This entry looks for the biaxial strain in the (0001) plane at which CsBa2AsBr2 (P-6m2) has an in-plane stress of 0.66 GPa, within 0.07 GPa. The runs use PBE in VASP 6.6.1. Only -1.5, -0.75, +0.75 and +1.5 % can be used as settings.

At -1.5 %, the first result is -0.68 GPa. A value that is too low calls for a change of setting. It is known that more stretching needs more tensile stress. This points to +0.75 %. With +0.75 %, the value is 0.32 GPa. A linear estimate from the last two runs puts the target near +1.52 %. The run is made at +1.5 %, the closest available setting. The result is 0.64 GPa. The search ends here, after three runs. The result is within the tolerance.

The table below lists every run in chronological order.

```
strain (%)  in-plane stress (GPa)
-1.5                        -0.68
0.75                         0.32
1.5                          0.64
```